The question is at which biaxial strain in the (0001) plane the minimum direct gap of AlGa2InO6 (R3) reaches 2.46 eV, within 0.01 eV, and PBE calculations in VASP are used to find it. The calculations can only be done at -1, -0.5, 0, +0.5 and +1 %, not at values in between.

At +1 %, the first result is 2.39 eV. The first run used the setting at the very end of the range, and its result was too low, so the search continued with the settings on the only side left, beginning with 0 %. It gave 2.52 eV. Following a linear estimate based on the last two runs, the target lies near +0.46 %. The nearest available choice, +0.5 %, gives 2.46 eV. The result is within the tolerance, which ends the search after three runs.

Here is the full list of runs, in the same order as I went through them above.

```json
[
  {"strain (%)": 1, "minimum direct gap (eV)": 2.39},
  {"strain (%)": 0, "minimum direct gap (eV)": 2.52},
  {"strain (%)": 0.5, "minimum direct gap (eV)": 2.46}
]
```